For TiO2 (P4_2/mnm) I wanted the share of Ti replaced by Si at which the lattice parameter c reaches 2.754 Å, within 0.010 Å. I searched for it with LDA+U calculations in Quantum ESPRESSO. The available settings are 0, 25, 50, 75 and 100 %. No runs are possible between or beyond these values.

My first run was at 50 %. It gave 2.843 Å. The value is too high, and one run alone does not show the direction. A second run at 75 % gave 2.747 Å. Since this lies within the tolerance, no further runs were needed. The search took two runs in total. By interpolating between the runs, I place the exact target of 2.754 Å at about 73.2 %.